We want the pressure at which K2ScTlBr6 (Fm-3m) has a band gap of 2.60 eV, give or take 0.07 eV. To find it we run PBE calculations with SIESTA 5.4.2. The crystal structures were relaxed beforehand with PBEsol, and these calculations start from those structures. What we have to work with is a fixed set of settings, namely 0, 2, 4 and 8 GPa.

Beginning at 0 GPa, the result is 2.76 eV. The first run lay at the limit of the available settings, and its value is too high. Of the settings left, 2 GPa is taken next. The result is 2.41 eV. So 0 GPa and 2 GPa sit next to each other in the list of settings, and the target, 2.60 eV, falls between their results, yet neither is close enough. The best we can do is 0 GPa, which gives 2.76 eV. Drawing a straight line between the two results, the target would be reached at about 0.9 GPa.